The task is to find, among 11 crystals of space group P6_3mc that contain nitrogen, a crystal whose formation energy is 0.681 eV/atom within 0.050 eV/atom. I run PET-OMat-S in UPET 0.3.1 for one candidate after another. From earlier calculations I already know the volume per atom of every candidate:

```
candidate  volume per atom (Å³)
AgPbN                      18.5
Ga2InN3                    13.2
Sc5C3N                     15.7
AgGeN                      14.8
TaNbCN                     11.4
AlIn3N4                    14.5
Al3InN4                    11.8
AlGaInN3                   12.8
LiFeN                      10.7
AgSnN                      16.9
In2BN3                     12.7
```

I choose the candidates using a trend from earlier results: among crystals of space group P6_3mc that contain nitrogen, the formation energy is mostly higher where the volume per atom is larger.

The first candidate is Ga2InN3, and its formation energy comes out as -0.268 eV/atom. This is too low, so I take a crystal with a larger volume per atom next: AgSnN, whose volume per atom is 16.9 Å³. It gives 0.398 eV/atom. By a straight line through the two latest results, the target should lie at a volume per atom near 18.5 Å³. The remaining crystal closest to this is AgPbN (18.5 Å³). Its result is 0.711 eV/atom. This is the crystal I was looking for, so the search ends after three runs.